At which pressure does the mean nearest-neighbour distance of InNi3CuAg (P-6m2) reach 2.459 Å, to within 0.002 Å? Calculations with PBEsol in VASP can answer that. Runs are possible at 0, 2.5, 5 and 10 GPa, and at no other settings.

A first calculation is made at 0 GPa. It returns 2.483 Å.

The result so far is too high, and physics points the way: pressure usually brings the atoms closer together. Moving accordingly to 5 GPa gives 2.458 Å. Close enough: the search is complete.